At what biaxial strain in the (11-20) plane would the minimum direct gap of AlB3N4 (P3m1) reach 4.780 eV, within 0.020 eV? Calculations with PBEsol in ABINIT were used to find out. All crystal structures had been relaxed beforehand using PBE. Only a fixed set of settings was available for the simulations: -2, -1, 0, +1 and +2 %.

The initial run was made at +1 % and gave 4.564 eV.
Since the result fell short and a single run said nothing about the direction, −1 % was tried next. It gave 4.821 eV.
The results at −1 % and +1 % fell on either side of the target, so the search moved to 0 %, which gave 4.767 eV.
With that, the target of 4.780 eV was met, and the search stopped.
Interpolated from the runs, the setting for exactly 4.780 eV came out at about −0.24 %.

For reference, the runs appear below in the sequence in which they were performed.

| strain (%) | minimum direct gap (eV) |
|---|---|
| 1 | 4.564 |
| −1 | 4.821 |
| 0 | 4.767 |